We want a crystal with a band gap of 8.873 eV, to within 0.200 eV, from a list of 15 crystals that contain oxygen. The calculations, with G0W0@PBE in VASP 6.6.1, go one candidate at a time. These calculations start from structures that had already been relaxed, using PBEsol rather than the method applied here.

To guide the choice, the table below gives the mean atomic mass of each candidate, which is known in advance.

```
candidate                  mean atomic mass (u)
Y2TaNbO8 (P1)                             48.30
MgCdGeSnO6 (R3)                           42.40
K2TaNbO6 (Pmm2)                           44.80
Mg2ZnO3 (Immm)                            27.00
TiSi2O6 (C2)                              22.23
AlInB2O6 (R-3)                            25.94
Ba2ScTaO6 (P4/mmm)                        59.66
Ti2SnO6 (C222)                            34.49
HfO2 (P4_2/mnm)                           70.16
Ba2H3NO6 (P-62m)                          32.31
Na2NbSbO6 (P4/mmm)                        35.66
AgNbO3 (cubic perovskite)                 49.75
SrHf2SnO6 (P4/mmm)                        65.93
SiO2 (Pna2_1)                             20.03
LiTi2BiO6 (R3)                            40.76
```

Among crystals that contain oxygen, a higher mean atomic mass has mostly gone together with a smaller band gap in earlier results, and the search makes use of this.

First in line is AgNbO3, with a result of 2.394 eV.

Too low, so we move to a lower mean atomic mass. The choice is SiO2, whose mean atomic mass is 20.03 u, and its result is 8.808 eV.

That result lies within the tolerance, which makes this crystal the one being sought. The search ends after two runs.